# Finding a crystal with a wanted transverse speed of sound among crystals of space group R3m

A transverse speed of sound of 5.3 km/s, within 0.1 km/s, is wanted from one of 10 crystals of space group R3m. Calculations with PET-OMat-S in UPET 0.3.1 test the candidates one after another.

We already have the mean atomic mass for all candidates. The table lists it.

| candidate | mean atomic mass (u) |
|---|---|
| Al4GaN5 | 24.77 |
| AlIn4Sb2P3 | 82.27 |
| ZnTlAsSe | 105.91 |
| HfVN2 | 64.36 |
| Al5NiPt | 55.53 |
| CuPtSeO | 88.40 |
| Si4Ge4SnC | 53.36 |
| Ga3InBSb5 | 94.36 |
| Ti6VC2N5 | 30.87 |
| In4SbAs2P | 95.23 |

A guide for crystals of space group R3m: when the mean atomic mass is higher, the transverse speed of sound is mostly lower. Earlier results show this.

The first candidate is In4SbAs2P. Its transverse speed of sound comes out as 2.1 km/s.

This lies below the target. We move to a lower mean atomic mass and pick Ti6VC2N5 (30.87 u). It gives 5.6 km/s.

That is too high. So we take a crystal with a higher mean atomic mass: Si4Ge4SnC, at 53.36 u. It gives 2.9 km/s.

This search found nothing. The target was 5.3 km/s. Read with the search rule, the results so far put the mean atomic mass of the wanted crystal between 30.87 u and 53.36 u. No remaining candidate has a mean atomic mass in that range. The nearest result was 5.6 km/s, for Ti6VC2N5.